## Search over the strain along [001] under uniaxial stress for a target volume per atom of Sr2RuSnO6 (I4/m)

At which strain along [001] under uniaxial stress does the volume per atom of Sr2RuSnO6 (I4/m) come to 13.232 Å³, within 0.005 Å³? This is determined with SevenNet-0 in SevenNet 0.13.0. Calculations are available for -1.6, -0.8, 0, +0.8 and +1.6 % only.

A first run at 0 % gives 13.273 Å³. It is known that stretching a crystal usually gives it more volume. As the current value is too high, -0.8 % is run next and gives 13.246 Å³. The change was in the right direction but too small. A run further on, at -1.6 %, gives 13.222 Å³. No setting meets the target. The neighbouring settings -1.6 % and -0.8 % give results on either side of 13.232 Å³, but neither lies within the tolerance. The closer of the two is -1.6 %, with 13.222 Å³. Linear interpolation between them reaches the target at about -1.27 %.

Each run described above is listed in the table, in order of execution.

| strain (%) | volume per atom (Å³) |
|---|---|
| 0 | 13.273 |
| -0.8 | 13.246 |
| -1.6 | 13.222 |